## The minimum direct gap of GaCuS2 (I-42d) and the biaxial strain in the (001) plane that delivers it

We set out to find which biaxial strain in the (001) plane gives GaCuS2 (I-42d) a minimum direct gap of 2.14 eV, within 0.01 eV, by calculating with G0W0@HSE06 in VASP 6.6.1. The structures used here come from an earlier relaxation with HSE06, a different method from the one used for the values. Any answer has to come from a short list, since runs are available at -1.5, -0.75, 0, +0.75 and +1.5 % and nowhere in between.

A first calculation at +0.75 % comes out at 2.10 eV. The result lies below the target. To learn which way to move, we need a second point, so the next run is at +1.5 %. It comes out at 2.08 eV. A straight line through the last two runs reaches the target at about -0.75 %. The nearest available setting is -0.75 %, which gives 2.14 eV. That is within the tolerance, so the search stops here.